### Search among crystals that contain thallium for a specified Debye temperature

The aim is to identify, among 10 crystals that contain thallium, one whose Debye temperature equals 169 K within 10 K. Each candidate is calculated separately in GPAW using PBEsol.

Earlier calculations provide the volume per atom for every candidate, as given in the following table.

```
candidate,structure,volume per atom (Å³)
GaTlSe2,I4/mcm,25.23
Sc3TlC,Pm-3m,18.18
TlBiO3,cubic perovskite,15.19
KTlI2,P-3m1,42.04
Lu3TlC,Pm-3m,20.91
Tl2BrCl,R-3m,33.22
Y3TlC,Pm-3m,22.88
AlInTl2Se4,I-42m,26.14
NaTlSe2,R-3m,24.95
KAl2TlH8,Cmmm,11.23
```

Among crystals that contain thallium, earlier results indicate that a larger volume per atom mostly goes with a lower Debye temperature. The choice of candidates follows this trend.

KTlI2 is taken as the starting candidate, and its Debye temperature is found to be 104 K. Too low. The search turns to AlInTl2Se4, whose volume per atom of 26.14 Å³ is smaller, and finds 167 K. This lies within the tolerance around the target of 169 K, so this crystal is the one sought. The search required two runs.